At which biaxial strain in the (001) plane does HfTiN2 (C2) have a mean nearest-neighbour distance of 2.154 Å? Tolerance 0.002 Å. Runs use PET-MAD-S 1.6 in UPET 0.3.1. The available settings are -2.4, -1.2, 0, +1.2 and +2.4 %. Nothing in between can be run.

Initial setting 0 %. Got 2.163 Å. The result is too high. From physics, stretching a crystal usually moves its atoms apart. So the search goes to -1.2 %. It gives 2.155 Å. The result is within the tolerance. The search is finished after two runs.